## Crystals of space group R3m that contain nitrogen screened for a target elastic constant C12

A crystal with an elastic constant C12 of 128.2 GPa (tolerance 3.0 GPa) is sought among 9 crystals of space group R3m that contain nitrogen. Each candidate is calculated in turn, using PET-OMat-S in UPET 0.3.1.

From earlier calculations, the formation energy is available for every candidate. These values are tabulated below.

\begin{tabular}{lr}
\hline
candidate & formation energy (eV/atom) \\
\hline
Ga4InSb3N2 & 0.15 \\
AlBSbN & -0.20 \\
HfTi4V2N7 & -1.55 \\
ZnGeN2 & -0.07 \\
InBPN & -0.19 \\
ScInN2 & -0.81 \\
ScGaIn3N5 & -0.37 \\
Y5Ga2N7 & -1.12 \\
Y3AlInN5 & -1.16 \\
\hline
\end{tabular}

Previous results show that, for crystals of space group R3m that contain nitrogen, the formation energies and elastic constants C12 mostly move in opposite directions: a higher formation energy goes with a lower elastic constant C12. The choice was made accordingly. The search begins with InBPN, which gives 59.9 GPa. This is too low, so a crystal with a lower formation energy is taken next: HfTi4V2N7, with -1.55 eV/atom. It gives 152.7 GPa. Linear estimate: formation energy about -1.19 eV/atom. The closest remaining candidate is Y3AlInN5, at -1.16 eV/atom. Result: 126.7 GPa. The crystal sought is therefore this one. No further candidates were examined.